# Search over biaxial strain in the (110) plane for a chosen maximum zone-centre phonon frequency without LO shift of SnO2 (P4_2/mnm)

The question was at which biaxial strain in the (110) plane the maximum zone-centre phonon frequency without LO shift of SnO2 (P4_2/mnm) would be 880.97 cm⁻¹, with a tolerance of 3.00 cm⁻¹. It was answered by runs with rigid-ion Morse in LAMMPS. At no setting other than -1.2, 0, +1.2 and +2.4 % was a run possible.

The run at 0 % came first and gave 857.36 cm⁻¹. The value lay below the target. Since a single run gave no direction, a second was made at +1.2 %, giving 838.38 cm⁻¹. The straight line through the two most recent results crossed the target near -1.5 %. At -1.2 %, the nearest available setting, the result was 881.86 cm⁻¹. This met the tolerance, and the search stopped after three runs.